The task is to find a crystal with a density of states near the Fermi level of 0.53 states/eV per atom, within 0.02 states/eV per atom, among 10 crystals that contain yttrium. Each candidate is calculated separately with SCAN in VASP.

The table below lists the mean atomic masses of the candidates, which are already known.

```
candidate          mean atomic mass (u)
YPd3 (Cu3Au type)                 102.0
YRh (CsCl type)                    95.9
YGa3 (Cu3Au type)                  74.5
YAl2Si2 (P-3m1)                    39.8
YPt3 (Cu3Au type)                 168.5
YSe (wurtzite)                     83.9
YCu (CsCl type)                    76.2
YSe (rock salt)                    83.9
YB6 (Pm-3m)                        22.0
Y2MgAu2Sn (P3m1)                  119.1
```

Among crystals that contain yttrium, a higher mean atomic mass has mostly gone with a higher density of states near the Fermi level in earlier results. The search uses this to choose among the candidates.

1. A first calculation for YGa3 gives a density of states near the Fermi level of 0.39 states/eV per atom.
2. The next candidate, YSe (wurtzite), has a higher mean atomic mass of 83.9 u, since the last result was too low. It gives 1.73 states/eV per atom.
3. Through the two latest results we draw a straight line, which meets the target near a mean atomic mass of 75.5 u. We take YCu, with 76.2 u, and obtain 0.54 states/eV per atom.

This meets the target of 0.53 states/eV per atom within the tolerance. The crystal sought has been found after three runs.